For VPb2Se2ClO8 (P2_1), the mean nearest-neighbour distance is to be brought to 1.900 Å within 0.001 Å by choosing the pressure. Runs use r2SCAN in VASP 6.6.1. The available settings are 0, 2, 4 and 6 GPa, and no others.

The first run, at 0 GPa, gives 1.905 Å.

The value so far is too high. Since pressure usually brings the atoms closer together, the next setting is 2 GPa, on the side this points to. It gives 1.901 Å. The result is within the tolerance. The search is complete after two runs.